Target: a formation energy of -1.864 eV/atom, within 0.070 eV/atom, among 11 crystals of three elements. Each candidate is calculated separately with PBEsol in the unnamed code.

Here is the mean nearest-neighbour distance for each candidate, taken from earlier calculations.

| candidate | structure | mean nearest-neighbour distance (Å) |
|---|---|---|
| TlBiTe2 | R-3m | 3.19 |
| TaNbSi | P3m1 | 2.54 |
| VFeGe | P-62m | 2.40 |
| CoNiSi4 | C2/m | 2.29 |
| ZrCuGe2 | P4/nmm | 2.59 |
| Ta2NbP3 | P-62c | 2.42 |
| CaGaO | P4/nmm | 2.40 |
| ZrHfO4 | I4_1/a | 2.06 |
| TiGa2Ag | P3m1 | 2.79 |
| ZnIn2F4 | I4/mmm | 2.25 |
| In4Te3S3 | P1 | 2.54 |

Earlier results for crystals of three elements show that those with a larger mean nearest-neighbour distance mostly have a higher formation energy as well. That guides which candidate to try. TiGa2Ag goes first and comes out at -0.050 eV/atom. That's too high, so next is a crystal with a smaller mean nearest-neighbour distance: ZnIn2F4, at 2.25 Å. It gives -1.847 eV/atom. So this crystal is the one, and no further candidates need checking.